### Setting the mean nearest-neighbour distance of La2GeBr2 (single layer) through the choice of biaxial strain in its plane

The aim is the biaxial strain in its plane that brings the mean nearest-neighbour distance of La2GeBr2 (single layer) to 3.073 Å, within 0.001 Å. Calculations with PBEsol in VASP answer this. Runs exist for 0, +0.8, +1.6 and +2.4 % and for no other setting.

The calculation at 0 % comes first and gives 3.046 Å. Because stretching a crystal usually moves its atoms apart, a value that is too low calls for +1.6 %. This gives 3.063 Å. A linear estimate from the last two runs puts the target at about +2.54 %. The nearest setting available is +2.4 %, which gives 3.072 Å. This is within tolerance of the target, and the search ends.